## Finding a suitable ionisation energy among films that contain gallium

This search looked for a crystal among 8 films that contain gallium with an ionisation energy of 5.244 eV, within 0.020 eV. The ionisation energy was computed one candidate at a time, with r2SCAN+rVV10 in the unnamed plane-wave code. For the geometry, structures that had previously been relaxed with PBEsol were used.

For each candidate, the band gap was known from earlier calculations. The values were as follows.

| candidate | crystal structure | film | band gap (eV) |
|---|---|---|---|
| GaIn3AsN3(11-20) | P3m1 | 7.1 Å | 0.145 |
| AlGaInSb2P(110) | C222_1 | 17.2 Å | 0.953 |
| Ga5Sb3AsN(100) | – | 8 Å, N at the surface | 0.982 |
| Al3Ga2Sb5(100) | C2 | 9.7 Å | 0.562 |
| AlGa4SbAs4(010) | Cm | 8.1 Å | 1.158 |
| Al2GaSb3(11-20) | P3m1 | 4.3 Å | 1.520 |
| Ga5Sb3AsP(100) | – | 8 Å, P at the surface | 1.016 |
| Ga5Sb3As2(100) | – | 8 Å, As at the surface | 0.956 |

Earlier results for films that contain gallium showed that those with a larger band gap mostly had a higher ionisation energy, and this was used to guide the choice of candidates.

The first calculation was for Ga5Sb3As2(100), and the result was 4.916 eV.

To bring the value up, a candidate with a larger band gap was needed. The choice was Al2GaSb3(11-20), at 1.520 eV, and its result was 5.241 eV.

This crystal was therefore the one sought, found after two runs.